# Selecting from crystals that contain germanium by maximum zone-centre phonon frequency without LO shift

This section looks for a crystal among 14 crystals that contain germanium whose maximum zone-centre phonon frequency without LO shift is 454.6 cm⁻¹, within 20.0 cm⁻¹. Candidates are calculated one after another with MACE-MPA-0 in MACE 0.3.16. Listed below is the mean nearest-neighbour distance of the candidates, as found in earlier calculations.

| candidate | structure | mean nearest-neighbour distance (Å) |
|---|---|---|
| Ge3Pb | Cm | 2.56 |
| ZnGa2GeO6 | P-6m2 | 1.90 |
| PrMn2Ge2C | P4/mmm | 2.30 |
| Mg2Cd2SiGeO8 | Imm2 | 1.87 |
| ZrHfGe2O8 | I-4m2 | 1.83 |
| GePb2O6 | C222 | 1.91 |
| Si2Ge | P-3m1 | 2.38 |
| CoPtSiGe | P2_1 | 2.36 |
| Zr2Ge2SeO | P4mm | 2.59 |
| GeSn2C | Pmn2_1 | 2.32 |
| HfSiGe2O8 | Pm | 1.88 |
| Ni4PtGe | P-6m2 | 2.43 |
| VAlMoGe3 | Cm | 2.67 |
| TiNi3Si3Ge | Pm | 2.37 |

Guided by earlier results for crystals that contain germanium, the search assumes that a larger mean nearest-neighbour distance mostly means a lower maximum zone-centre phonon frequency without LO shift.

For Mg2Cd2SiGeO8, the first candidate, the result is 763.1 cm⁻¹. Too high. The search turns to PrMn2Ge2C, whose mean nearest-neighbour distance of 2.30 Å is larger, and finds 453.1 cm⁻¹. That makes it the crystal sought, and the search stops after two runs.